Which of the point defects in crystals that contain hafnium has the defect formation energy we want

Here we have 11 point defects in crystals that contain hafnium, and we want the one whose defect formation energy is 5.132 eV, give or take 0.200 eV. The defect formation energy of each candidate gets calculated with r2SCAN in the unnamed plane-wave code, one after the other.

We can write down the maximum shift of a host atom for each candidate, since earlier calculations already give it:

```
candidate   crystal structure                                                                 defect  max. shift of a host atom (Å)
ZrHf2Ti2N5               C2/m              N vacancy (next to 2 Hf, 2 Ti and 2 Zr), cell of 29 atoms                           0.06
Zr2Hf3N5                 R-3m                             N vacancy (next to 6 Zr), cell of 29 atoms                           0.05
HfTi7Si8                   Pm                             Si vacancy (site 7 of 8), cell of 31 atoms                           0.15
ZrHf2NbN4                Cmmm                                           Nb vacancy, cell of 31 atoms                           0.10
ZrHf3Ti2N6               C2/m                                           Ti vacancy, cell of 23 atoms                           0.12
HfN                    I4/mmm  N vacancy, +0.75% biaxial strain in the (001) plane, cell of 31 atoms                           0.05
HfTaNbC3                 I4mm                                       C interstitial, cell of 31 atoms                           0.36
Mg3HfNi8                  R3m                             Ni vacancy (site 2 of 4), cell of 35 atoms                           0.03
Zr4HfO10                 I4/m                             O vacancy (next to 4 Zr), cell of 44 atoms                           0.47
ZrHfGe2O8                 I-4                             Ge vacancy (site 1 of 2), cell of 23 atoms                           0.14
HfVN2                   P-6m2                                      Hf interstitial, cell of 33 atoms                           0.29
```

Earlier results for point defects in crystals that contain hafnium show that those with a larger maximum shift of a host atom mostly have a higher defect formation energy, so we use that to choose.

First up is the Ti vacancy in ZrHf3Ti2N6, at 2.477 eV. Below the target. Next is the Hf interstitial in HfVN2, whose maximum shift of a host atom is larger at 0.29 Å, giving 5.173 eV. So the search is over, since this crystal is the one being looked for.